This entry records a search for the biaxial strain in the (001) plane at which B3AsN2 (I-4m2) has a bulk modulus of 232.19 GPa, to within 2.00 GPa. All runs use PBEsol in Quantum ESPRESSO. It should be recorded that runs were possible at -1.6, -0.8, 0, +0.8 and +1.6 % and at no other settings.

The initial run at 0 % returned 255.24 GPa. The value exceeds the target, and one run alone does not indicate the direction. A second run at -1.6 % gave 279.81 GPa. A linear estimate from the last two results places the target near +1.50 %. The run at +1.6 %, the closest setting available, gave 232.70 GPa. The result agrees with the target of 232.19 GPa within the tolerance, so no further runs are needed. The search took three runs.